Target: minimum direct gap of 3.5 eV ± 0.1 eV among 11 crystals of space group P6_3/mmc that contain oxygen. Candidates are calculated one by one with PBE in Quantum ESPRESSO 7.5. The candidates and their formation energies, as found in earlier calculations, are as follows.

\begin{tabular}{lr}
\hline
candidate & formation energy (eV/atom) \\
\hline
Zn2Ga2O5 & -1.5983 \\
ScGaO3 & -2.6708 \\
ScZn4InO7 & -1.8106 \\
Zn2Al2O5 & -2.2001 \\
Ba3SrNb2O9 & -2.9100 \\
ScBiO3 & -2.2814 \\
LiAlO2 & -2.5012 \\
Zn2In2O5 & -1.4302 \\
LuYO3 & -3.5669 \\
CoAgO2 & -0.7749 \\
BaO & -2.4630 \\
\hline
\end{tabular}

Earlier results for crystals of space group P6_3/mmc that contain oxygen show that those with a higher formation energy mostly have a smaller minimum direct gap. This guides the choice of the next candidate.

The search starts at BaO, which gives a minimum direct gap of 2.3 eV. The result is too low. Moving to a lower formation energy, Ba3SrNb2O9 at −2.9100 eV/atom gives 3.4 eV. This crystal matches the target within the tolerance, which ends the search after two runs.